Calculations with GLLB-SC in GPAW are used to find the biaxial strain in the (0001) plane at which Si3GeO8 (P321) attains a band gap of 7.85 eV, to within 0.01 eV. Before these calculations, the structures had been relaxed using PBEsol. Calculations are available only at the settings -2, -1, 0 and +1 %.

The search begins at -1 %, where the result is 7.92 eV.

As the value exceeds the target and the direction of change is not yet known, a further run at 0 % is made. It yields 7.89 eV.

The last two runs, joined by a straight line, point to roughly +1.3 %. At +1 %, the closest setting that can be used, the result is 7.86 eV.

This value lies within the tolerance of the target, so the search stops here.